# Screening crystals of space group I4/mmm that contain indium by density of states near the Fermi level

I searched 8 crystals of space group I4/mmm that contain indium for a density of states near the Fermi level of 0.45 states/eV per atom, with a tolerance of 0.03 states/eV per atom, calculating one candidate at a time with LDA in Quantum ESPRESSO. The table below gives the known mean atomic mass of each candidate.

```
candidate  mean atomic mass (u)
Ti2In                      70.2
In4Pd3                    111.2
InNi3                      72.7
In4Ag3                    111.8
In                        114.8
In4Au3                    150.0
NaZn2In2                   76.7
In4Ni3                     90.8
```

I chose the next candidate using a trend from earlier results: for crystals of space group I4/mmm that contain indium, a higher mean atomic mass mostly means a lower density of states near the Fermi level. The first run, on Ti2In, gives 1.14 states/eV per atom. Since the value is too high, the next choice is In, whose mean atomic mass is higher at 114.8 u. The result is 0.44 states/eV per atom. So this is the crystal I was looking for.